# Searching crystals that contain tantalum for a target effective hole mass

This page records a search among 8 crystals that contain tantalum for an effective hole mass of 2.203 mₑ, with a tolerance of 0.080 mₑ. Each candidate is calculated in turn with AM05 in VASP 6.6.1. Before these calculations, all structures had been relaxed using r2SCAN. Earlier calculations give the following band gaps for the candidates.

```
candidate           band gap (eV)
NaLiTaNbSe6 (Amm2)            0.8
LaTaO4 (P2_1/c)               2.7
TaNbBi2O8 (P2)                2.3
ScTaO4 (P2_1/c)               2.6
NaLiTa2Se6 (Amm2)             1.0
NaLiTaNbSe6 (Cm)              0.8
TaNbV2O10 (Pm)                1.7
YTaO4 (P2_1/c)                2.7
```

Among crystals that contain tantalum, a larger band gap has mostly gone with a larger effective hole mass in earlier results. We use this to choose the next candidate.

Starting with TaNbBi2O8, the result is 0.861 mₑ.

This is below the target, so we move to a crystal with a larger band gap, namely LaTaO4 (2.7 eV), which gives 2.158 mₑ.

This crystal is the one sought, which ends the search after two runs.